The question is at which thickness of a film with (11-20) faces the band gap of Al2SbP (R3m) reaches 0.63 eV, within 0.05 eV. Calculations with PBE in VASP 6.6.1 answer it. Calculations can be performed at 4.1, 8.3, 12.4 and 16.6 Å and at no other setting.

A first run at 8.3 Å gives 0.94 eV. This is above the target. A second point is needed to see the trend. It is taken at 16.6 Å and gives 0.50 eV. The results at 8.3 Å and 16.6 Å enclose the target. So 12.4 Å, which lies between them, is tried next. It gives 0.63 eV. This value is within the tolerance around the target of 0.63 eV. The search is complete after three runs.